Finding a given transverse speed of sound among crystals that contain phosphorus

Which of 11 crystals that contain phosphorus has a transverse speed of sound of 3.27 km/s, within 0.08 km/s? I calculated the transverse speed of sound for one candidate at a time, using PET-OMAD-S in UPET 0.3.1.

The candidates and their known mean atomic masses are as follows.

| candidate | structure | mean atomic mass (u) |
|---|---|---|
| CaPd2P2 | Fmmm | 63 |
| In4Sb2AsP | Cm | 101 |
| AlBSbP | R3m | 48 |
| AlIn3SbAsP2 | Cm | 79 |
| Ca2Mg4Bi3P | P3m1 | 84 |
| Zn2Si2AsP3 | C2 | 44 |
| Al3GaPN3 | P3m1 | 28 |
| Sc2PC2 | I4/mmm | 29 |
| In4AsPN2 | P-42m | 74 |
| In4AsP3 | P-4m2 | 78 |
| Sr2CaMgCu4P4 | C2/m | 51 |

Earlier results for crystals that contain phosphorus show that those with a higher mean atomic mass mostly have a lower transverse speed of sound. I used this to choose the candidates. Al3GaPN3 comes first. The calculation gives 4.45 km/s. Since the value is too high, the next choice is CaPd2P2, whose mean atomic mass is higher at 63 u. The result is 2.84 km/s. A linear estimate through the last two results puts the mean atomic mass at about 54 u. The nearest remaining crystal, Sr2CaMgCu4P4 at 51 u, gives 3.11 km/s. A straight line through the last two results puts the target at a mean atomic mass of about 44 u. Of those left, Zn2Si2AsP3 comes nearest (44 u), and it gives 3.62 km/s. The linear estimate from the last two results is a mean atomic mass of about 49 u. The closest remaining candidate is AlBSbP, at 48 u, giving 3.56 km/s. The search is finished without a match. Going by the results so far and the rule that guided the search, the mean atomic mass of the wanted crystal should lie between 48 u and 51 u, and none of the untried candidates lies in that range. The closest result was that of Sr2CaMgCu4P4, at 3.11 km/s. This took five runs in total.